This search covers 11 films that contain caesium, and the aim is an ionisation energy of 8.0 eV within 0.1 eV. Candidates are calculated one by one with LDA in CP2K. All calculations start from structures previously relaxed with r2SCAN.

From earlier calculations, the band gaps of the candidates are as follows.

| candidate | crystal structure | film | band gap (eV) |
|---|---|---|---|
| Cs3AlF6(110) | Fm-3m | 9.8 Å | 4.8 |
| Cs2SnCl6(111) | Fm-3m | 17.9 Å | 2.6 |
| Cs2ScCoBr6(10-10) | P-3m1 | 19.7 Å | 0.6 |
| CsCSN(100) | Pnma | 12.3 Å | 3.9 |
| Cs2SiF6(110) | Fm-3m | 9.4 Å | 6.4 |
| Cs2Se(001) | Pnma | 10.7 Å | 1.4 |
| CsCrCl3(100) | C2/m | 12.4 Å | 0.2 |
| CsAgCl2(001) | Cmcm | 11.1 Å | 2.4 |
| Cs2SnBr6(111) | Fm-3m | 6.2 Å | 1.7 |
| Cs2MgCdBr6(10-10) | P-3m1 | 13.1 Å | 3.2 |
| CsCaBr3(10-10) | P6_3/mmc | 20.0 Å | 4.1 |

Guiding the choice is a trend seen in earlier results for films that contain caesium, where a larger band gap mostly goes with a higher ionisation energy.

The search opens with CsAgCl2(001), which gives 5.6 eV. The value lies below the target, so the search turns to a larger band gap and takes Cs3AlF6(110), at 4.8 eV. This gives 6.7 eV. Too low. Next comes Cs2SiF6(110), whose band gap is larger, at 6.4 eV, and its result is 8.0 eV. That value lies close enough to 8.0 eV, and this crystal ends the search after three runs.